**A worked example: the minimum direct gap of Al5GaN6 (P31m) as a function of the biaxial strain in the (10-10) plane**

Using LDA in VASP, we will search for the biaxial strain in the (10-10) plane at which the minimum direct gap of Al5GaN6 (P31m) comes to 4.02 eV, allowing a deviation of 0.02 eV. In this tutorial, the only settings we can run are -1, 0, +1 and +2 %.

As a first run, we take 0 %. This gives 3.96 eV.

The value is too low. To learn which way to move, we need a second point, so we run at -1 % and get 4.02 eV.

Since this lies within the tolerance, no further runs are needed.